In this exercise, we search 13 crystals that contain indium for one with a band gap of 1.61 eV, to within 0.09 eV. Each candidate is calculated separately with PBE+D3 in Quantum ESPRESSO. Before these calculations, all structures were relaxed with PBEsol. The table below lists the mean atomic mass of each candidate, which is already known.

| candidate | structure | mean atomic mass (u) |
|---|---|---|
| Al2InBSb2P2 | Pmm2 | 60.63 |
| AlInO3 | R3m | 37.96 |
| AlGaIn2N4 | Cm | 47.80 |
| AlGa9In2N12 | Cm | 43.84 |
| In2SiGeO7 | Cm | 40.21 |
| In2Sb2Te5Se | Cm | 119.01 |
| Ga5InAs5N | P3m1 | 71.00 |
| Ga3InAsN3 | P3m1 | 55.12 |
| AlGaIn2O6 | Cm | 42.23 |
| In2O3 | C2/m | 55.53 |
| InGaZnO4 | R3m | 44.85 |
| In5As2P3 | R3m | 81.69 |
| Ga3InSb3As | P3m1 | 95.52 |

Among crystals that contain indium, earlier results show the band gap mostly falling as the mean atomic mass rises: a higher mean atomic mass usually means a smaller band gap. This guides the search.

We start with Al2InBSb2P2. Its band gap is 0.00 eV. The value is too low, so we choose AlInO3, which has a lower mean atomic mass of 37.96 u. The calculation gives 2.26 eV. From a linear estimate based on the last two runs, the target should lie at a mean atomic mass near 44.48 u. The closest candidate left is InGaZnO4, with 44.85 u. Its result is 1.28 eV. Fitting a straight line through the last two results, the target lies near a mean atomic mass of 42.53 u. So we try AlGaIn2O6, with a mean atomic mass of 42.23 u, and obtain 1.84 eV. The value is too high, so we choose AlGa9In2N12, which has a higher mean atomic mass of 43.84 u. The calculation gives 1.59 eV. At 1.59 eV, the result for AlGa9In2N12 meets the target of 1.61 eV. In total, five runs were made.